### Worked example: a target elastic constant C11 among crystals of space group R-3c

Task: search 12 crystals of space group R-3c for an elastic constant C11 of 173.23 GPa within 10.00 GPa, running MACE-MPA-0 in MACE for one candidate at a time. Below, formation energy for each candidate, taken from earlier calculations.

| candidate | formation energy (eV/atom) |
|---|---|
| Zr3C | -0.405 |
| Ga2O3 | -1.989 |
| LiZn3SbO6 | -1.541 |
| LiNbS3 | -0.832 |
| Al2S3 | -1.006 |
| Al5Ni | -0.103 |
| Al2O3 | -3.169 |
| ScGaO3 | -2.736 |
| AlBO3 | -2.866 |
| ZnCS3 | 0.018 |
| Cu5W | 0.319 |
| NbCuO3 | -1.946 |

Earlier results for crystals of space group R-3c show that a higher formation energy mostly goes with a lower elastic constant C11. This guides the choice.

1. The search begins with NbCuO3, giving 304.26 GPa.
2. The result is above the target, so we move to a higher formation energy and take LiNbS3, at -0.832 eV/atom. Result: 113.17 GPa.
3. The last two results, on a straight line, meet the target at a formation energy of about -1.182 eV/atom. Nearest among those left: Al2S3, -1.006 eV/atom, giving 173.06 GPa.

The search ends at Al2S3, which gives 173.06 GPa, after three runs.